## Searching crystals of space group P-6m2 that contain lead for a chosen maximum zone-centre phonon frequency without LO shift

Task: pick out, from 8 crystals of space group P-6m2 that contain lead, one with a maximum zone-centre phonon frequency without LO shift of 296 cm⁻¹ (within 20 cm⁻¹). The maximum zone-centre phonon frequency without LO shift comes from PET-OMAD-S runs in UPET, one crystal per run.

We start from known values. Earlier calculations give the mean nearest-neighbour distance listed here for each candidate.

| candidate | mean nearest-neighbour distance (Å) |
|---|---|
| V6GePb | 2.587 |
| Ti6InPb | 2.887 |
| Sc2Pb2P2C | 2.428 |
| La2Cu2SnPb | 2.881 |
| Ge2PbC | 2.173 |
| GaIr2Pb | 2.613 |
| Cd3Pb3B2C2 | 2.383 |
| Ti4HgPbC2 | 2.333 |

Earlier work on crystals of space group P-6m2 that contain lead helps here. In those crystals, the maximum zone-centre phonon frequency without LO shift mostly falls as the mean nearest-neighbour distance rises. So we pick candidates accordingly. We begin with Sc2Pb2P2C. It gives 440 cm⁻¹. That is too high. So we pick a crystal with a larger mean nearest-neighbour distance: GaIr2Pb, whose mean nearest-neighbour distance is 2.613 Å. It gives 183 cm⁻¹. Drawing a straight line through the last two results suggests a mean nearest-neighbour distance of about 2.532 Å. Next is V6GePb, which comes nearest with 2.587 Å. It returns 297 cm⁻¹. The search ends here. This crystal is the one.